## Pressure as a handle on the band gap of Sc2Sb2Te3Se3 (Pm)

For Sc2Sb2Te3Se3 (Pm), the task is to tune the pressure until the band gap is 0.684 eV to within 0.008 eV. The calculations were done with HSE06+D3 in VASP. Keep in mind that runs are only possible at 0, 1, 2 and 4 GPa, so the answer has to be one of those settings.

The first setting tried is 1 GPa, which gives 0.626 eV.

Too low. With only one point it isn't clear which way to move, so I tried 4 GPa next and got 0.526 eV.

A straight-line fit to the last two runs points to about -0.7 GPa. The nearest setting is 0 GPa, with a result of 0.680 eV.

That sits within the tolerance of the target, so no further runs are needed. Total: three runs.